### Finding the pressure that gives Si7GeC6 (Cm) a chosen volume per atom

At which pressure does the volume per atom of Si7GeC6 (Cm) reach 11.4 Å³, to within 0.1 Å³? We answer this with r2SCAN calculations in VASP. Keep in mind that runs can be done only at 0, 2, 4 and 8 GPa.

We start at 0 GPa and obtain 12.1 Å³. The current result is too high. We know that pressure lowers the volume per atom, so we move to 2 GPa, and the value there is 11.8 Å³. A linear estimate from the last two runs puts the target near 4.7 GPa. We run at 4 GPa, the closest setting available, and get 11.7 Å³. From the last two runs, a linear estimate places the target at about 10.0 GPa. At 8 GPa, the nearest available setting, we obtain 11.4 Å³. That is close enough to the target of 11.4 Å³, and the search stops.

The following table gives each of these runs in turn, from first to last.

```
pressure (GPa)  volume per atom (Å³)
0                               12.1
2                               11.8
4                               11.7
8                               11.4
```